**Selecting among crystals that contain gallium by effective hole mass**

To find which of 11 crystals that contain gallium has an effective hole mass of 0.440 mₑ within 0.030 mₑ, candidates are calculated singly with r2SCAN+SOC in the unnamed plane-wave code.

The table lists the band gap of each candidate from earlier calculations.

| candidate | band gap (eV) |
|---|---|
| Al2GaSb2As (Cm) | 0.966 |
| NaGaSnS4 (I-4) | 2.896 |
| GaAuSnS4 (I-4) | 1.154 |
| LiGaS2 (I-42d) | 3.620 |
| Ga5In3N8 (P3m1) | 0.741 |
| Sc3Ga5N8 (P3m1) | 2.479 |
| Mg2GaAgTe4 (I-42m) | 1.528 |
| GaCu2BSe4 (I-4) | 1.260 |
| GaN (wurtzite) | 2.349 |
| LiGaSnS4 (I-4) | 2.747 |
| GaAgSnS4 (I-4) | 1.861 |

Among crystals that contain gallium, a larger band gap has mostly gone with a larger effective hole mass in earlier results. The search uses this to pick the next candidate.

A first calculation for GaAgSnS4 yields 1.826 mₑ. Too high, so the search moves to a smaller band gap. Ga5In3N8, with 0.741 eV, gives 0.456 mₑ. This crystal meets the target of 0.440 mₑ, so the search stops here.